### Which strain along [11-20] under uniaxial stress gives W4TeS7 (P3m1) the transverse strain we want

This search looks for the strain along [11-20] under uniaxial stress that gives W4TeS7 (P3m1) a transverse strain of 0.22 %, within 0.05 %. All runs use PBE+D3(BJ) in VASP. Only a fixed set of settings is available for runs, namely -3, -1.5, +1.5 and +3 %.

At +3 %, the first calculation gives -0.51 %. We know that a crystal that is stretched in one direction usually shrinks across it. With the current value too low, that points toward +1.5 %, which comes out at -0.25 %.

A linear estimate from the last two runs gives about -1.2 %. The nearest setting we can use is -1.5 %, and it gives 0.24 %. This falls inside the tolerance, so the search is finished.